Calculations with PBEsol in VASP are made, candidate by candidate, to find which of 11 crystals of space group Cm reaches a minimum direct gap of 0.38 eV within 0.07 eV.

For every candidate, the mean atomic mass is available in advance, as listed here.

| candidate | mean atomic mass (u) |
|---|---|
| Al2GaIn3As3P3 | 65 |
| Li2HgSiTe3S | 82 |
| TlGeI2Br | 122 |
| LuAl2GaO6 | 39 |
| BiSbTe2Se2 | 124 |
| LuScC3N6 | 31 |
| B3SbAsP | 43 |
| Al6Sb3AsP2 | 55 |
| Zn2CdTe2Se | 96 |
| Zn2CdTe2S | 88 |
| GaInB2N4 | 33 |

A trend is known from earlier results for crystals of space group Cm: a higher mean atomic mass mostly goes with a smaller minimum direct gap. It is applied here to guide the choice. For Zn2CdTe2Se, the first candidate, a minimum direct gap of 0.69 eV is obtained. As the last value lies above the target, TlGeI2Br, with a higher mean atomic mass of 122 u, follows. It yields 0.86 eV. A step away from the target is seen for TlGeI2Br, against the rule of thumb. The mean atomic mass is thus not all that matters. The search is resumed. A higher mean atomic mass is sought because the last value is too high. The candidate BiSbTe2Se2 (124 u) is taken and gives 0.42 eV. This is the crystal that was looked for. The search is concluded after three runs.